Tuning the band gap of SnO2 (rutile) by pressure

The aim is to find the pressure at which the band gap of SnO2 (rutile) reaches 0.396 eV, within 0.030 eV. This is determined with rev-vdW-DF2 calculations in CP2K. Runs are available at 0, 4, 8 and 12 GPa and at no intermediate or further settings.

Starting at 12 GPa, the calculated value is 1.041 eV. The first run used a setting at one end of the available range, and the result was too high. Only settings on one side are therefore left, and 8 GPa was run next. It gave 0.832 eV.

The straight line through the two most recent results crosses the target at about -0.3 GPa. At 0 GPa, the nearest setting available, the result is 0.380 eV. Since this is close enough to 0.396 eV, the search is complete.